We determine the biaxial strain in the (010) plane for which the volume per atom of Al2CoNi (P2/m) equals 12.38 Å³ within 0.02 Å³, and we do so by running PBE calculations in VASP. Our runs are limited to the settings -1.5, -0.75, 0, +0.75 and +1.5 %.

At 0 %, our first run yields 12.49 Å³.
So far the result is too high. We know that stretching a crystal usually gives it more volume. This points to -1.5 %, which yields 12.30 Å³.
A linear estimate from the last two points puts the target at about -0.87 %. The closest setting available is -0.75 %, and it yields 12.39 Å³.
The search stops here, with three runs in total, because this value matches 12.38 Å³ closely enough.